At which thickness of a hydrogen-capped film with (110) faces does the minimum direct gap of SiC (zinc blende) reach 2.880 eV, within 0.030 eV? r2SCAN calculations in GPAW 26.7.0 answer this. Structures used here come from an earlier relaxation with PBE. The answer is limited to the computed settings, which are 6.2, 7.7, 9.3 and 10.8 Å.

A first calculation at 7.7 Å yields 2.603 eV. This is too low, and one run does not show which way to go, so a second run is made at 10.8 Å. It gives 2.308 eV. The last step went the wrong way, so 6.2 Å, on the other side, is next. It gives 2.883 eV. The run at 6.2 Å gives 2.883 eV, which meets the target of 2.880 eV.